## Searching crystals that contain potassium for a chosen entropy at 298 K

The task is to find which of 16 crystals that contain potassium has an entropy at 298 K of 31 J/(K·mol of atoms), within 1 J/(K·mol of atoms). The entropy at 298 K is calculated for one candidate at a time with PET-OMAD-S in UPET. Earlier calculations have already provided the mean nearest-neighbour distance of these candidates. They are listed here.

```json
[
  {"candidate": "RbK3Br4", "structure": "Pm-3m", "mean nearest-neighbour distance (Å)": 3.318},
  {"candidate": "K4ZnP2", "structure": "R-3m", "mean nearest-neighbour distance (Å)": 2.807},
  {"candidate": "KNaTe", "structure": "P4/nmm", "mean nearest-neighbour distance (Å)": 3.243},
  {"candidate": "KSnSb", "structure": "P6_3mc", "mean nearest-neighbour distance (Å)": 3.097},
  {"candidate": "KTaO3", "structure": "cubic perovskite", "mean nearest-neighbour distance (Å)": 2.158},
  {"candidate": "RbK3Cl4", "structure": "Pm-3m", "mean nearest-neighbour distance (Å)": 3.165},
  {"candidate": "K4Li4Te3S", "structure": "I4mm", "mean nearest-neighbour distance (Å)": 2.882},
  {"candidate": "K4TeSe", "structure": "P4/mmm", "mean nearest-neighbour distance (Å)": 3.362},
  {"candidate": "K4CdAsP", "structure": "R3m", "mean nearest-neighbour distance (Å)": 2.928},
  {"candidate": "K2HF", "structure": "P4/mmm", "mean nearest-neighbour distance (Å)": 2.700},
  {"candidate": "KYTe2", "structure": "R-3m", "mean nearest-neighbour distance (Å)": 3.167},
  {"candidate": "CsK3F4", "structure": "Pm-3m", "mean nearest-neighbour distance (Å)": 2.767},
  {"candidate": "KLuS2", "structure": "R-3m", "mean nearest-neighbour distance (Å)": 2.804},
  {"candidate": "KNa3O2", "structure": "Pn-3m", "mean nearest-neighbour distance (Å)": 2.513},
  {"candidate": "KNa3Mg4Sb4", "structure": "I4mm", "mean nearest-neighbour distance (Å)": 3.017},
  {"candidate": "KLiTe", "structure": "P6_3/mmc", "mean nearest-neighbour distance (Å)": 3.019}
]
```

For crystals that contain potassium, earlier results suggest that the entropy at 298 K is mostly higher when the mean nearest-neighbour distance is larger. The choice of candidates follows this trend.

1. The first candidate is RbK3Br4, and its entropy at 298 K comes out as 51 J/(K·mol of atoms).
2. Since the value is too high, we pick KNa3O2, whose mean nearest-neighbour distance is smaller at 2.513 Å. The calculation gives 30 J/(K·mol of atoms).

That settles it after two runs: this crystal is the one we were looking for.